Locating a crystal with a chosen orbital moment of the most magnetic element among crystals that contain iron

Which of 13 crystals that contain iron has an orbital moment of the most magnetic element of 0.0773 μB, within 0.0020 μB? We answer this by calculating one candidate at a time with PBEsol in GPAW 26.7.0.

Earlier calculations already give the maximum atomic spin moment for every candidate. These values are collected in the following table.

\begin{tabular}{lr}
\hline
candidate & max. spin moment of an atom (μB) \\
\hline
YFe2Ge2 (I4/mmm) & 0.8 \\
FeNiAs (P-62m) & 1.5 \\
FeCoNiPt (Pmmm) & 2.8 \\
GaFe3Co4 (P4/mmm) & 2.8 \\
Ga2Fe4Co (R-3m) & 2.2 \\
FeCo2Pt (P4/mmm) & 2.7 \\
In2Fe4Co (R-3m) & 2.4 \\
Fe2CoPt (I4/mmm) & 2.6 \\
Ti2MnAl2FePt2 (P-4m2) & 1.2 \\
Fe3Ge (P6\_3/mmc) & 2.1 \\
FeCo (CsCl type) & 2.7 \\
FeCoPdPt (Pmmm) & 3.0 \\
TaNbFe6 (P4/mmm) & 1.1 \\
\hline
\end{tabular}

Earlier results for crystals that contain iron show that those with a larger maximum atomic spin moment mostly have a higher orbital moment of the most magnetic element. This guides the choice of the next candidate. We start with Ti2MnAl2FePt2 and obtain an orbital moment of the most magnetic element of -0.0104 μB. The result is below the target. We therefore choose a candidate with a larger maximum atomic spin moment, namely FeCoNiPt (2.8 μB), and obtain 0.0765 μB. The search is complete: this is the crystal we were after, found after two runs.